### Finding the strain along [1-100] under uniaxial stress at which Ge3N4 (P6_3/m) reaches a target minimum direct gap

At which strain along [1-100] under uniaxial stress does the minimum direct gap of Ge3N4 (P6_3/m) reach 2.07 eV, within 0.01 eV? We answer this with PBEsol calculations in VASP 6.6.1. The available settings are 0, +0.5, +1 and +1.5 %. Runs at any other setting are not possible.

We begin with 0 % and obtain 2.13 eV. The first run already sat at an end of the range and came out too high. So the search can only move in one direction. We try +1 % next. It gives 2.07 eV. This meets the target. The search is over after two runs.